## A screen of crystals of space group R3 by transverse speed of sound

The runs below search 12 crystals of space group R3 for one whose transverse speed of sound is 2.30 km/s, allowing 0.09 km/s either way. Each run covers one candidate and uses PET-MAD-S 1.6 in UPET.

Previous calculations provide the mean nearest-neighbour distance of each candidate. They are summarised in the table below.

| candidate | mean nearest-neighbour distance (Å) |
|---|---|
| Li2NbBiO6 | 1.964 |
| Ga7As6P | 2.424 |
| Si3Pb3N8 | 1.828 |
| ScAl2GaS6 | 2.396 |
| Ta3W4 | 2.749 |
| Ta3V3GaGe | 2.541 |
| NaLiVBiO6 | 1.936 |
| Cu3AuPd2Sn6 | 2.625 |
| K3SI | 3.159 |
| K6NbPSe8 | 2.679 |
| Mg2VBO6 | 1.644 |
| K6TaNbSe8 | 2.747 |

Within crystals of space group R3, previous results show an opposite trend between the two properties: as the mean nearest-neighbour distance increases, the transverse speed of sound mostly decreases. The next candidate is chosen with this in mind.

The first candidate is K6NbPSe8, and its transverse speed of sound comes out as 1.23 km/s.

The last result is too low, so a crystal with a smaller mean nearest-neighbour distance is next: ScAl2GaS6, whose mean nearest-neighbour distance is 2.396 Å. It gives 3.48 km/s.

By a linear estimate from the last two results, the target corresponds to a mean nearest-neighbour distance near 2.544 Å. The closest remaining candidate is Ta3V3GaGe (2.541 Å), which yields 2.45 km/s.

A linear estimate from the last two results places the target near a mean nearest-neighbour distance of 2.562 Å. The closest remaining candidate is Cu3AuPd2Sn6, at 2.625 Å. It gives 1.64 km/s.

The search ends here without a match. Judging by the results so far and by the rule that guided the search, the wanted crystal should have a mean nearest-neighbour distance between 2.541 Å and 2.625 Å, but none of the untried candidates lies in that range. The closest result was that of Ta3V3GaGe, at 2.45 km/s.